Among 10 crystals of space group Pm, a crystal with an estimated Vickers hardness of 14.10 GPa ± 0.06 GPa is sought. Candidates are calculated one by one with PET-OMAD-S in UPET. The volume per atom of each candidate, known from earlier calculations, is listed below.

| candidate | volume per atom (Å³) |
|---|---|
| Al4AsP3 | 21.7 |
| Al3InP4 | 21.6 |
| AlIn5As3P3 | 25.9 |
| In2AsP | 26.8 |
| Al3InAs4 | 24.1 |
| Al3InSb3As | 28.7 |
| GaAl3As4 | 22.9 |
| Al3InN4 | 11.6 |
| Al8As7P | 22.6 |
| Si5Sn3 | 24.9 |

Among crystals of space group Pm, a larger volume per atom mostly goes with a lower estimated Vickers hardness, according to earlier results. The choice of the next candidate follows this trend.

1. Al4AsP3 is taken first. Result: 5.28 GPa.
2. Below target, so the next choice is Al3InN4, with a smaller volume per atom of 11.6 Å³. It yields 14.08 GPa.

This crystal satisfies the tolerance for the target value 14.10 GPa, which ends the search after two runs.